Reaching a chosen density in AuPdSn8 (C222) by adjusting strain along [010] under uniaxial stress

The question here concerns AuPdSn8 (C222): what strain along [010] under uniaxial stress brings its density to 8.622 g/cm³, give or take 0.005 g/cm³? Calculations with PBEsol, carried out in the unnamed code, provide the answer. A run is possible at each of -1.6, -0.8, 0, +0.8 and +1.6 %, and these are the only settings we can use.

Starting at 0 %, we obtain 8.608 g/cm³.

The result up to this point is too low. It is known that stretching a crystal usually lowers its density, so the setting has to be shifted accordingly, and with −1.6 % the calculation gives 8.657 g/cm³.

The linear estimate based on the two most recent runs is about −0.46 %. Since −0.8 % is the nearest setting available, we calculate there and find 8.633 g/cm³.

The search ends without a suitable setting. The results for the neighbouring settings −0.8 % and 0 % lie on either side of the target of 8.622 g/cm³, but neither falls within the tolerance. The closer of the two is −0.8 %, with 8.633 g/cm³, and a straight line between the two results would reach the target at about −0.45 %.

The following table brings together all of these runs and keeps them in the order in which they were made.

\begin{tabular}{lr}
\hline
strain (\%) & density (g/cm³) \\
\hline
0 & 8.608 \\
-1.6 & 8.657 \\
-0.8 & 8.633 \\
\hline
\end{tabular}